Searching crystals of three elements for a wanted effective hole mass

Here is how I searched 13 crystals of three elements for an effective hole mass of 1.20 mₑ, within 0.10 mₑ. The runs used r2SCAN in VASP, one candidate at a time.

These are the minimum direct gaps from earlier calculations, one per candidate.

| candidate | minimum direct gap (eV) |
|---|---|
| K2Sn2Se5 (C2/c) | 1.5 |
| ZrSiO4 (P321) | 5.2 |
| ZnGe2O3 (C2/m) | 2.5 |
| SrCO3 (R-3c) | 5.5 |
| ScAl3N4 (Pm-3m) | 2.6 |
| B3SbAs2 (Imm2) | 1.6 |
| In4As3P (P-43m) | 0.3 |
| NaBBr4 (Cmcm) | 4.9 |
| BaTiO3 (I4/m) | 3.0 |
| Cs2HI (P4/mbm) | 3.4 |
| CdHgS2 (P-4m2) | 0.6 |
| GaInN2 (Pmc2_1) | 0.8 |
| In2CdS4 (spinel) | 1.9 |

Among crystals of three elements, a larger minimum direct gap mostly goes with a larger effective hole mass. That guides the choice here.

The first run was for BaTiO3. It gave an effective hole mass of 2.24 mₑ. The value was too high, so the next candidate needed a smaller minimum direct gap. K2Sn2Se5 has 1.5 eV. Its result was 1.02 mₑ. From the last two results, a linear estimate suggests a minimum direct gap of about 1.7 eV. So I ran B3SbAs2, whose minimum direct gap of 1.6 eV is closest. That gave 0.22 mₑ. That didn't follow the rule. The result for B3SbAs2 moved away from the target, so more than minimum direct gap matters here. I kept going. Since the value falls short of the target, the next candidate has a larger minimum direct gap. This is ZnGe2O3 (2.5 eV), which yields 1.20 mₑ. This one fits, so I stopped here.